### Screening of crystals of three elements for a target maximum atomic spin moment

I wanted to find out which of 11 crystals of three elements had a maximum atomic spin moment of 1.89 μB, within 0.07 μB. The candidates were calculated one at a time with BLYP in VASP 6.6.1. For the geometry, structures that had previously been relaxed with PBEsol were used.

The table below lists the density of states near the Fermi level of each candidate, taken from earlier calculations.

| candidate | DOS within 0.2 eV of the Fermi level (states/eV per atom) |
|---|---|
| NbZn2Fe (P4/mmm) | 0.558 |
| VSnO2 (R-3m) | 0.966 |
| FeRhGe (P-62m) | 0.735 |
| Co2CuAg (Cm) | 0.889 |
| Fe3Cu3Sb2 (P-4m2) | 0.766 |
| TiFeTe4 (P2/m) | 0.737 |
| Li2FeO2 (Immm) | 0.291 |
| MnFeF6 (R-3) | 0.663 |
| LaMnSi2 (Cmcm) | 0.460 |
| Co3Cu3Sb2 (P-4m2) | 0.922 |
| Li2MnO2 (Immm) | 0.248 |

Earlier results showed a trend for crystals of three elements: those with a higher density of states near the Fermi level mostly had a smaller maximum atomic spin moment. This guided which candidate was tried.

1. For the first candidate, LaMnSi2, the maximum atomic spin moment was 1.80 μB.
2. Because the result was too low, the search turned to a lower density of states near the Fermi level. Li2FeO2, with a density of states near the Fermi level of 0.291 states/eV per atom, gave 1.86 μB.

This was the crystal that was being looked for, so the search ended.